### Searching crystals of two elements for a wanted density

The goal here is to find, among 14 crystals of two elements, one with a density of 4.95 g/cm³, within 0.40 g/cm³. Candidates were calculated one after another with PBE in VASP.

The table below gives the mean atomic mass of each candidate, which is known beforehand.

| candidate | structure | mean atomic mass (u) |
|---|---|---|
| Be2B3 | Cmmm | 10.09 |
| Si3B4 | P6_3/m | 18.21 |
| HgMo3 | P6_3/mmc | 122.11 |
| WSi2 | I4_1md | 80.00 |
| Na2Hg | antifluorite | 82.19 |
| InSb2 | Cmcm | 119.45 |
| CaH5 | C2 | 7.52 |
| Zr2Si | P6/mmm | 70.18 |
| TaTl | zinc blende | 192.66 |
| NaRh | Pnma | 62.95 |
| Pd2Bi | I4/mmm | 140.61 |
| SrCa | CsCl type | 63.85 |
| Zr3C2 | P4/mmm | 59.54 |
| La3Hf | Fm-3m | 148.81 |

Earlier data on crystals of two elements point the way here. Those with a higher mean atomic mass mostly show a higher density.

A first calculation for HgMo3 yields a density of 12.01 g/cm³. Too high, so we looked for a lower mean atomic mass. The choice is Be2B3, whose mean atomic mass is 10.09 u, and the result is 2.19 g/cm³. A straight line through the last two results puts the target at a mean atomic mass of about 41.57 u. Of the crystals left, Zr3C2 comes nearest (59.54 u), and it gives 4.77 g/cm³. This crystal meets the target of 4.95 g/cm³ and is the one we wanted. The search took three runs.